The task is to find the share of Te replaced by Se at which GeTe (R3m) has an elastic constant C12 of 27.47 GPa, within 0.50 GPa. The runs use LDA in CP2K. At settings other than 0, 25, 75 and 100 %, no runs are possible.

A first calculation at 25 % yields 23.11 GPa. The result lies below the target. To find the direction, a second run is made at 100 %: 30.04 GPa. The straight line through the last two points meets the target near 72 %. Next, then, is 75 %, with 27.78 GPa. That result is close enough to the target of 27.47 GPa, and the search stops after three runs.